Among 11 crystals of two elements, we look for one whose minimum direct gap lies within 0.300 eV of 5.605 eV. The calculations use Quantum ESPRESSO 7.5 at the PBEsol level, one candidate at a time. Structural relaxation was carried out separately, using PBE, before the properties were calculated. For all candidates, the mean atomic mass is available in advance:

| candidate | structure | mean atomic mass (u) |
|---|---|---|
| CdS | P6_3mc | 72.23 |
| BeO | wurtzite | 12.51 |
| SiO2 | P4_12_12 | 20.03 |
| TiO2 | I4_1/amd | 26.62 |
| CaF2 | fluorite | 26.02 |
| GeO2 | P4_12_12 | 34.88 |
| Si9Ge5 | R3m | 43.99 |
| BiF3 | Pnma | 66.49 |
| CO2 | P4_12_12 | 14.67 |
| TiC | P6_3mc | 29.94 |
| TiO2 | rutile | 26.62 |

For crystals of two elements, earlier calculations indicate that a smaller minimum direct gap mostly accompanies a higher mean atomic mass. The candidates are ranked accordingly.

1. The first candidate is GeO2, with a calculated minimum direct gap of 3.061 eV.
2. The last result is short of the target, so the search moves to BeO, which has a lower mean atomic mass (12.51 u). It returns 7.328 eV.
3. Linear estimate for the mean atomic mass at the target: about 21.54 u. Nearest remaining candidate: SiO2, at 20.03 u, giving 5.501 eV.

The value is close enough to 5.605 eV, so this is the crystal required.